Which of the films that contain arsenic has the wanted ionisation energy

Which of 8 films that contain arsenic has an ionisation energy of 5.66 eV, within 0.01 eV? To find out, I calculated the ionisation energy for one candidate at a time. I used PBEsol in VASP.

Earlier calculations give the mean nearest-neighbour distance for every candidate. We collect them in the following table.

\begin{tabular}{lrrr}
\hline
candidate & crystal structure & film & mean nearest-neighbour distance (Å) \\
\hline
AlGa4Sb2As3(11-20) & R3m & 6.2 Å & 2.508 \\
GaIn4As2P3(11-20) & R3m & 8.3 Å & 2.501 \\
InAs(110) & zinc blende & 4.4 Å & 2.587 \\
Al2Ga3AsP4(010) & Cm & 3.9 Å & 2.302 \\
AlInAs2(11-20) & P3m1 & 8.3 Å & 2.487 \\
AlGa3As2P2(010) & Cm & 7.9 Å & 2.361 \\
Al2InAs3(100) & I-4m2 & 8.2 Å & 2.477 \\
GaInAsP(11-20) & R3m & 8.1 Å & 2.429 \\
\hline
\end{tabular}

We use a trend to guide the search. For films that contain arsenic, earlier results link a larger mean nearest-neighbour distance to a lower ionisation energy in most cases.

The first candidate is AlGa4Sb2As3(11-20). Its ionisation energy comes out as 4.92 eV.

The value lies below the target. A crystal with a smaller mean nearest-neighbour distance is therefore next. This is Al2Ga3AsP4(010), at 2.302 Å. The result is 5.67 eV.

This crystal meets the target. No further candidates need to be checked.